# Searching crystals of three elements for a target mean nearest-neighbour distance

There are 11 crystals of three elements to choose from. We want one with a mean nearest-neighbour distance of 2.52 Å, give or take 0.05 Å. Each candidate is calculated in turn with rVV10 in the unnamed code.

The mean atomic mass of every candidate is already known. The table lists it.

| candidate | structure | mean atomic mass (u) |
|---|---|---|
| W2Te3Se | P3m1 | 138.24 |
| Ga3InS4 | P3m1 | 56.53 |
| TiIrSe4 | P2/m | 92.66 |
| Bi2Sb2S3 | R-3m | 108.24 |
| Al2Si4O11 | P-1 | 20.13 |
| NbBr3O | C2/m | 69.72 |
| BSbN2 | Pmma | 40.15 |
| ScBN2 | Cm | 20.95 |
| Sn3Te5Se | R3 | 119.23 |
| Hf3TiS8 | P-3m1 | 69.98 |
| Ge4Se3S | R3m | 69.94 |

The choice follows a trend seen in earlier results for crystals of three elements. In these crystals, the mean nearest-neighbour distance mostly rises with the mean atomic mass. A higher mean atomic mass usually means a larger mean nearest-neighbour distance.

BSbN2 comes first. It gives 1.62 Å. Too low. Bi2Sb2S3 has a higher mean atomic mass, namely 108.24 u, so it comes next. It gives 2.87 Å. A linear estimate points to a mean atomic mass near 89.17 u. The nearest remaining candidate is TiIrSe4, with 92.66 u. Its result is 2.56 Å. This crystal is the one that was sought, and the search stops.